**Selecting from crystals that contain vanadium by volume per atom**

The task is to find, among 11 crystals that contain vanadium, one whose volume per atom is 17.6 Å³ to within 0.4 Å³. Each candidate is calculated in turn with PBE in VASP 6.6.1. Here are the candidates together with their known mean atomic mass.

| candidate | mean atomic mass (u) |
|---|---|
| V6BiSb (P-6m2) | 79.55 |
| TaV4CrO12 (Cmmm) | 34.93 |
| ZrTi2TaVN5 (Imm2) | 48.89 |
| LiV2AgO4 (P2/m) | 35.09 |
| HfV3O8 (Immm) | 38.28 |
| TiNbVCo9 (P4mm) | 60.18 |
| TmV2Sn2 (Pbcm) | 101.65 |
| VCrO4 (Cmmm) | 27.82 |
| V2W (cubic Laves) | 95.24 |
| Ti5V2Ag21 (P-3m1) | 93.09 |
| V3In9Si (P6_3/mmc) | 93.41 |

We can use what is known about crystals that contain vanadium. In earlier results, those with a higher mean atomic mass mostly had a larger volume per atom, and we choose the next candidate accordingly.

For HfV3O8, our first candidate, the calculation gives 10.7 Å³. Too low. We therefore choose V6BiSb, with a higher mean atomic mass of 79.55 u, and obtain 16.0 Å³. A straight line through the last two results puts the target at a mean atomic mass of about 92.01 u. Of the candidates left, Ti5V2Ag21 comes nearest, with 93.09 u, and it gives 17.8 Å³. This result agrees with 17.6 Å³ within the tolerance, and the search ends with this crystal after three runs.